Which biaxial strain in the (001) plane gives CaMgSi (Pnma) the wanted volume per atom

Here is how I found the biaxial strain in the (001) plane at which CaMgSi (Pnma) has a volume per atom of 22.11 Å³, to within 0.03 Å³. All runs were done with PET-MAD-S 1.6 in UPET 0.3.1. Bear in mind that the calculations can be set up at -2.25, -1.5, -0.75 and 0 % and at no other settings.

My starting point was -0.75 %, and the result there was 22.55 Å³. The value so far was too high, and since stretching a crystal usually gives it more volume, the next setting had to lie on the side that corrects this. I chose -1.5 %, which gave 22.33 Å³. The last two runs, joined by a straight line, point to about -2.25 %. I ran the nearest setting available, -2.25 %, which came out at 22.10 Å³. Since this lies within the tolerance, the search was complete after three runs.